### The minimum direct gap of crystals of space group Cm and the search for a target value

For a set of 12 crystals of space group Cm, the task is to find one with a minimum direct gap of 3.7 eV, within 0.1 eV. Candidates are calculated one by one with HSE06@PBE in GPAW. The crystal structures had been relaxed with r2SCAN before these calculations. For every candidate, the mean atomic mass is known beforehand, as shown below.

```
candidate    mean atomic mass (u)
Zn2Cd3HgS6                     72
Al2InSb2As                     81
Cs4As3Cl3                      86
Zn2Cd3HgTe6                   120
Al2Ga2SiO8                     27
Al2GaInSe6                     71
AlInBAs3                       63
Zn2Cd3HgSe6                    95
Cd5HgSeS5                      83
Ga3AlN4                        37
SnPb2Te2Se                    145
InAlN2                         42
```

The next candidate was chosen using a trend from earlier results for crystals of space group Cm: a higher mean atomic mass mostly goes with a smaller minimum direct gap. For the first candidate, Zn2Cd3HgTe6, the result is 1.1 eV. The result is below the target, so we choose a crystal with a lower mean atomic mass, namely AlInBAs3 (63 u). It gives 1.2 eV. Too low, so a crystal with a lower mean atomic mass is tried: Al2Ga2SiO8, at 27 u, which gives 5.3 eV. A straight line through the last two results suggests a mean atomic mass near 41 u. Of those remaining, InAlN2 (42 u) is closest, and it gives 2.3 eV. A straight line through the last two results puts the target at a mean atomic mass of about 35 u. Of the remaining candidates, Ga3AlN4 comes nearest (37 u), and it gives 3.7 eV. This is within the tolerance, and the search ended after five runs with this crystal.